Screening crystals that contain tungsten for a set value of mean nearest-neighbour distance

Candidates from a set of 14 crystals that contain tungsten are calculated in turn, with WC in SIESTA 5.4.2, until one has a mean nearest-neighbour distance within 0.030 Å of 1.898 Å. The mean atomic mass of each candidate is already known and is listed below.

```
candidate,structure,mean atomic mass (u)
FeWO4,P2/c,51
TaCo6W,P-6m2,90
ZrWSiN,R3m,79
VW3O8,Cmmm,61
TiWO4,Pmma,49
HfWO5,Pmm2,63
WS3,P6/mmm,70
WSb2,Pnnm,142
TiWO4,I-4m2,49
NbAlWC,P6_3mc,79
TiWGe2,Pmm2,94
TaWN2,Pmm2,98
KAgWCl6,F-43m,60
TaWTe3S,Pm,130
```

The choice is guided by earlier results for crystals that contain tungsten. In these, a higher mean atomic mass mostly accompanies a larger mean nearest-neighbour distance.

The search starts with TaWN2, which gives 2.202 Å. A value above the target calls for a lower mean atomic mass. The choice is HfWO5, whose mean atomic mass is 63 u, and its result is 1.894 Å. The search is complete. This crystal is the one that was looked for.